The task is to find, among 14 crystals that contain nitrogen, a crystal whose band gap is 0.511 eV, with a tolerance of 0.100 eV. Each candidate is calculated in turn using HSE06 in the unnamed code. All structures had first been relaxed with PBEsol, and the calculations were then done on them.

The mean atomic mass is already known for every candidate and is listed in the table below.

| candidate | structure | mean atomic mass (u) |
|---|---|---|
| Sc3GaN4 | Fmmm | 32.58 |
| HfSi4PbN8 | Pm | 43.58 |
| Sr6SeCN2 | P4/mmm | 64.47 |
| TiInCo2N | P4/mmm | 58.91 |
| ScGa2B3N6 | Cm | 25.07 |
| ZrHfN2 | R3m | 74.43 |
| KH2N | I-4 | 13.78 |
| Y2Sc4AlGaN8 | Cmmm | 35.40 |
| MgGeBiN | P3m1 | 79.98 |
| InBN2 | R3m | 38.41 |
| TaNbRuN3 | Amm2 | 69.49 |
| TaNb4N5 | I4/mmm | 62.26 |
| Al5In3N8 | Pm | 36.96 |
| Ga3SbN4 | P3m1 | 48.37 |

Since earlier results for crystals that contain nitrogen show the band gap mostly to be smaller when the mean atomic mass is higher, the candidates are chosen with this in mind. The first candidate is MgGeBiN, whose band gap comes out as 0.000 eV. The result is below the target. We therefore move to a lower mean atomic mass and take ZrHfN2 (74.43 u), which gives 0.000 eV. That is too low, so the next candidate is a crystal with a lower mean atomic mass: Sr6SeCN2, whose mean atomic mass is 64.47 u. It gives 0.496 eV. Since this agrees with 0.511 eV, the crystal sought has been found, after three runs.